# Adjustment of the mean nearest-neighbour distance of PdPt3 (Cu3Au type) by shear strain between [110] and [001]

At which shear strain between [110] and [001] does the mean nearest-neighbour distance of PdPt3 (Cu3Au type) come to 2.7445 Å, to within 0.0020 Å? Calculations with r2SCAN in VASP 6.6.1 are used to answer this. Calculations are available only at the following settings: 0, +1.2, +2.4 and +3.6 %.

A first calculation at 0 % returns 2.7807 Å. At the extreme setting used first, the value was too high. This leaves only the settings on one side to be tried. The run at +1.2 % gives 2.7689 Å. A linear estimate based on the last two results places the target near +3.7 %. The closest setting that can be used is +3.6 %, and it yields 2.7454 Å. This value meets the target of 2.7445 Å within the tolerance, which concludes the search.